## Searching films with (001) faces for a wanted net spin moment per atom

Our candidates are 10 films with (001) faces. The goal is a net spin moment per atom of 0.350 μB, within 0.060 μB. Each calculation uses r2SCAN in the unnamed plane-wave code and covers one crystal. The crystal structures were relaxed beforehand with a different method, PBEsol.

Earlier calculations give the density of states near the Fermi level of each candidate. Here they are.

| candidate | crystal structure | film | DOS within 0.2 eV of the Fermi level (states/eV per atom) |
|---|---|---|---|
| CoRuSi2(001) | P2_1 | 13.7 Å | 0.324 |
| Nb4CrN5(001) | I4/mmm | 11.0 Å | 0.404 |
| Fe3Co(001) | – | 14 Å, Co at the surface | 0.779 |
| CoPtRh2(001) | – | 8 Å, Pt at the surface | 1.010 |
| CoRh(001) | C2/m | 3.9 Å | 0.961 |
| AlCoRu(001) | – | 8 Å, Ru at the surface | 0.719 |
| BaSrVO4(001) | – | 13 Å, Ba at the surface | 0.280 |
| CoCu3(001) | Cmcm | 5.3 Å | 0.508 |
| Ni2Pt(001) | Immm | 3.9 Å | 1.028 |
| CoS2(001) | Pa-3 | 8.1 Å | 0.265 |

To choose, we use what earlier results show for films with (001) faces. Those with a higher density of states near the Fermi level mostly have a larger net spin moment per atom as well.

First up is CoRh(001), with a net spin moment per atom of 1.567 μB.

This is too high, so we go to a crystal with a lower density of states near the Fermi level. That is Nb4CrN5(001), with 0.404 states/eV per atom. Its result is 0.317 μB.

So the search ends here, after two runs. This is the crystal we wanted.